Screening crystals that contain arsenic for a given Debye temperature

To find which of 12 crystals that contain arsenic has a Debye temperature of 488.84 K within 10.00 K, I calculated the candidates one by one with r2SCAN in the unnamed code. From earlier calculations, I have the following values of volume per atom for the candidates.

```
candidate          volume per atom (Å³)
Al3AsPN (P3m1)                   17.605
Al2GaBiAs2 (P3m1)                25.753
Al3AsP2 (Imm2)                   21.294
B4SbAsP2 (Cm)                    13.688
AlTlAsP (Pmm2)                   24.975
Al2BiAs (P-4m2)                  27.198
Al5AsP3N (Imm2)                  18.390
Al5GaAs3N3 (P3m1)                15.936
Al2SbAs (P3m1)                   26.075
GaInAsP (Pm)                     24.140
K4CdAsP (R3m)                    37.264
In3AsPN (P3m1)                   22.995
```

I picked the next candidate using a trend seen in earlier results for crystals that contain arsenic, where those with a larger volume per atom mostly have a lower Debye temperature. Starting with Al2GaBiAs2, I obtain 292.86 K. The value is below the target. Moving to a smaller volume per atom, I calculated Al3AsPN, whose volume per atom is 17.605 Å³, and found 484.35 K. This crystal is therefore the one I was looking for.